A computational search of crystals that contain indium for a specified effective hole mass

We search 15 crystals that contain indium for one with an effective hole mass of 2.771 mₑ to within 0.040 mₑ, computing each candidate in turn with PBE in GPAW.

The candidates and their band gap, as obtained in earlier calculations, are:

| candidate | band gap (eV) |
|---|---|
| InTlSe2 (I4/mcm) | 0.699 |
| Al2GaIn2As4P (Cm) | 0.530 |
| AlIn2As2P (P3m1) | 0.348 |
| GaInAg2S4 (I-4) | 0.606 |
| LiInS2 (I-42d) | 2.159 |
| Al2InAsP2 (Cm) | 1.348 |
| Sc2Al2InN5 (C2/m) | 1.216 |
| Al3In3AsP5 (P1) | 1.411 |
| ZnIn4HgS8 (F-43m) | 0.718 |
| InTlTe2 (I4/mcm) | 0.540 |
| Y2ScInN4 (Cm) | 1.010 |
| Al2In3BN6 (Cm) | 1.007 |
| Sr2NbInN4 (C2/m) | 0.478 |
| LuInSi2O7 (C2) | 3.366 |
| AlIn2As2P (I-4m2) | 0.473 |

Earlier results for crystals that contain indium show that a larger band gap mostly goes with a larger effective hole mass, which guides the choice of candidates.

For InTlTe2, the first candidate, the effective hole mass comes out as 0.420 mₑ.

The result falls short of the target. We turn to LuInSi2O7, whose band gap is larger at 3.366 eV, and obtain 2.779 mₑ.

This is the crystal sought, and the search ends after two runs.